Target for this search: an electron affinity of 4.35 eV for AlAgS2 (P3m1), within 0.02 eV, set by choosing the thickness of a film with (11-20) faces. The runs are done with PBE in CP2K. All structures come from an earlier relaxation with PBEsol. For now, the runs are limited to the settings 5.2, 8.7, 12.2 and 15.7 Å.

The first run, at 8.7 Å, gives 4.44 eV. Next comes 5.2 Å, because the value is too high and one run alone does not tell which way to go. This gives 4.66 eV.

Since the value moved the wrong way, 12.2 Å is tried next, with a result of 4.35 eV. That is close enough to 4.35 eV, and the search stops after three runs.